## Locating the strain along a shortest lattice vector under uniaxial stress at which Zr2PtSnSe8 (single layer) reaches a set ionisation energy

For Zr2PtSnSe8 (single layer), we look for the strain along a shortest lattice vector under uniaxial stress at which the ionisation energy equals 5.650 eV to within 0.007 eV. Each run uses LDA in VASP. The available runs cover -1.6, -0.8, 0, +0.8 and +1.6 % and no other settings.

At 0 %, the first result is 5.602 eV. This is too low, and one run does not show which way to go. A second run at +1.6 % gives 5.654 eV.

This is within the tolerance, so the search stops here. Exactly 5.650 eV would occur at about +1.477 %, interpolated between the runs.